At which thickness of a film with (010) faces does the mean nearest-neighbour distance of TlAgSe (Pnma) come to 2.7114 Å, within 0.0007 Å? I settle this with PET-MAD-S 1.6 calculations in UPET. The protocol allows runs at 4.6, 6.9, 9.2 and 11.5 Å and at no other settings.

The first run, at 11.5 Å, gives 2.7594 Å.

I began at the extreme setting of the range. That result was above the target, which leaves only the settings on one side. With 9.2 Å I get 2.7524 Å.

Moving in the same direction, I run next at 6.9 Å and obtain 2.7110 Å.

The result lies within the tolerance. I end the search after three runs.